The question is this. At which share of Ti replaced by Cr does the net spin moment per atom of TiFeS2 (P-3m1) reach 1.439 μB, within 0.050 μB? We answer it with calculations using LDA in VASP 6.6.1. A different method, PBE, was used to relax the structures first. Not every setting can be computed. The runs are limited to 0, 25, 50, 75 and 100 %.

We start at 25 %. The result is 0.735 μB. This falls short of the target. A single run cannot tell us which way to move, so we add a run at 0 %. It gives 0.500 μB. From the last two points, a straight line predicts the target at roughly 100 %. At 100 %, the nearest available setting, we get 1.470 μB. The result lies within the tolerance, so no further runs are needed.

For reference, all of these runs are collected in the table that follows. They appear in the order in which they were carried out.

| share replaced (%) | net moment per atom (μB) |
|---|---|
| 25 | 0.735 |
| 0 | 0.500 |
| 100 | 1.470 |